The question is which of 13 crystals with the cubic perovskite structure has a longitudinal speed of sound of 5.066 km/s, within 0.100 km/s. The longitudinal speed of sound was calculated for one candidate at a time, with PBEsol in Quantum ESPRESSO 7.5.

The mean nearest-neighbour distance of each candidate is known from earlier calculations and is listed below.

```
candidate	mean nearest-neighbour distance (Å)
KCoF3	2.1801
KCaF3	2.3839
LiSrH3	2.0302
CsPbF3	2.6025
BaTaO3	2.2071
SrSnO3	2.1991
SrMnO3	2.0504
CsZnF3	2.2729
CsHgBr3	2.9987
LiZnF3	2.1478
CsMnF3	2.3263
RbCaF3	2.4011
BaNbO3	2.2086
```

Earlier results for crystals with the cubic perovskite structure show that those with a larger mean nearest-neighbour distance mostly have a lower longitudinal speed of sound, and this is used to guide the choice of candidates.

The calculation for LiSrH3, the first candidate, gives 6.081 km/s. That is too high, so the next candidate should have a larger mean nearest-neighbour distance: BaNbO3, at 2.2086 Å. It gave 6.869 km/s. Contrary to the expected trend, BaNbO3 took the result further from the target. The mean nearest-neighbour distance alone does not decide the outcome. Since the result is above the target, I chose a crystal with a larger mean nearest-neighbour distance, namely CsPbF3 (2.6025 Å), which gave 3.385 km/s. A linear estimate from the last two points places the target near a mean nearest-neighbour distance of 2.4124 Å. The closest remaining candidate is RbCaF3, at 2.4011 Å, which yielded 5.107 km/s. This crystal is therefore the one that was sought.